The task is to find, among 11 crystals that contain lanthanum, one with a formation energy of -3.20 eV/atom (within 0.10 eV/atom). Candidates are calculated one by one using PBE in the unnamed plane-wave code.

From earlier calculations, we already know the mean nearest-neighbour distance of every candidate. The table lists them.

| candidate | mean nearest-neighbour distance (Å) |
|---|---|
| CsLaZrHfO6 (Cm) | 2.2124 |
| La2MgIn9 (P-3m1) | 3.3095 |
| La2LuAl3O9 (P-3m1) | 2.0356 |
| LaGdV2O6 (P4/mmm) | 2.0897 |
| CaLaAl2O6 (Fm-3m) | 2.0493 |
| La2Hf2O7 (Fd-3m) | 2.1695 |
| LaGd3S6 (P3m1) | 2.7934 |
| LaYFe2O6 (P4/mmm) | 2.0639 |
| La2Fe3Ru3Si4 (P2/m) | 2.5090 |
| NaSrLaTeO6 (F-43m) | 2.1399 |
| K2LaScNb4O12 (I4/mmm) | 2.1686 |

In earlier results for crystals that contain lanthanum, the formation energy was mostly higher where the mean nearest-neighbour distance was larger. This helps decide which candidate to try.

1. For K2LaScNb4O12, the first candidate, the calculation gives -2.59 eV/atom.
2. The last result sits above the target. Next comes La2LuAl3O9, with its smaller mean nearest-neighbour distance of 2.0356 Å, and it gives -3.19 eV/atom.

That fits the target of -3.20 eV/atom. The crystal is found after two runs.